# Search over strain along [001] under uniaxial stress for a chosen transverse strain of VSi (Amm2)

This entry records a search over strain along [001] under uniaxial stress for VSi (Amm2). The target is a transverse strain of 0.28 %, within 0.03 %, and each run is a PBEsol calculation in Quantum ESPRESSO. The available runs cover -1, -0.5, +0.5 and +1 % and nothing in between.

The first run, at -1 %, gives 0.35 %.

With the value too high, I used what is known from physics: a crystal that is stretched in one direction usually shrinks across it. That pointed me to -0.5 %, and the run gave 0.19 %.

I found no setting that works. -1 % and -0.5 % are neighbouring settings, and the target of 0.28 % lies between their results, but neither result is within the tolerance. The closer one is -1 %, at 0.35 %. A straight line between the two results reaches the target at about -0.78 %.